For Na2CrO4 (Cmcm) we seek the share of Na replaced by Li that brings its lattice parameter c to 6.98 Å, allowing a tolerance of 0.05 Å. The calculations are run with PET-OMAD-S in UPET 0.3.1. We are restricted to the settings 0, 25, 50, 75 and 100 %, since runs are possible at these and at no others.

The first run, at 50 %, gives 6.34 Å. The result falls short of the target, and one run gives no sense of direction, so the next trial is at 0 %. It returns 7.10 Å.

With the target bracketed by 0 % and 50 %, the next trial is at 25 %, which returns 6.83 Å. Between 0 % and 25 % there are no further settings, and although their results straddle 6.98 Å, neither is close enough. We report 0 % as the closest, at 7.10 Å. Drawing a straight line between the two results, the target would be met at about 11 %.